**Finding the biaxial strain in the (0001) plane that gives MgZn4CdO6 (P3m1) the wanted volume per atom**

Goal: the biaxial strain in the (0001) plane that brings the volume per atom of MgZn4CdO6 (P3m1) to 12.879 Å³, within 0.020 Å³. Each run is a calculation with PBE in the unnamed plane-wave code. Runs are possible only at the following settings: -0.8, 0, +0.8 and +1.6 %.

First run: at 0 %, the value is 12.990 Å³.

The value so far is too high. Since stretching a crystal usually gives it more volume, the next run moves to −0.8 %, which gives 12.876 Å³.

With this result inside the tolerance, the search is complete after two runs.

To reach exactly 12.879 Å³, the interpolation between runs suggests about −0.779 %.